**Dependence of the density of states near the Fermi level of ReWMoS6 (single layer) on the strain along the line at right angles to a shortest lattice vector under uniaxial stress**

This section determines the strain along the line at right angles to a shortest lattice vector under uniaxial stress that brings the density of states near the Fermi level of ReWMoS6 (single layer) to 0.533 states/eV per atom, to within 0.008 states/eV per atom, using r2SCAN as implemented in GPAW. Calculations are available only at the settings -2.4, -1.2, 0, +1.2 and +2.4 %.

The first run, at 0 %, gives 0.411 states/eV per atom. Since the result is too low and its dependence on the setting is not yet known, a second calculation is made at -2.4 %, giving 0.537 states/eV per atom. Since this value is within the tolerance of the target value, no further runs are needed. An interpolation between the calculated points places the exact value of 0.533 states/eV per atom at roughly -2.32 %.